Task: find which of 11 crystals that contain aluminium has a bulk modulus of 73.92 GPa, within 3.00 GPa. The bulk modulus is calculated for one candidate at a time with PET-MAD-S 1.6 in UPET.

From earlier calculations, the candidates have the following values of formation energy:

```
candidate        structure  formation energy (eV/atom)
Al2Pt         antifluorite                     -0.9636
Al3GaInSb5             R3m                     -0.2417
AlGa5SbP5               Cm                     -0.4629
AlSb              wurtzite                     -0.2556
Al5InSbAs3P2            Cm                     -0.5105
Al2GaAsP2            I-4m2                     -0.6182
LiAl2Cu              P-3m1                     -0.0089
AlGa3InSb5             R3m                     -0.2286
Al2GaIn2N5             R3m                     -0.7272
AlGaInAs3             P3m1                     -0.4446
Li2ZnAl              F-43m                     -0.2358
```

Earlier results for crystals that contain aluminium indicate that those with a higher formation energy mostly have a lower bulk modulus, and the search uses this.

1. The first candidate is Al2Pt, with a bulk modulus of 126.37 GPa.
2. The result lies above the target, so the search moves to a higher formation energy. Al2GaAsP2, at -0.6182 eV/atom, gives 74.36 GPa.

This is the crystal being looked for. The search ends after two runs.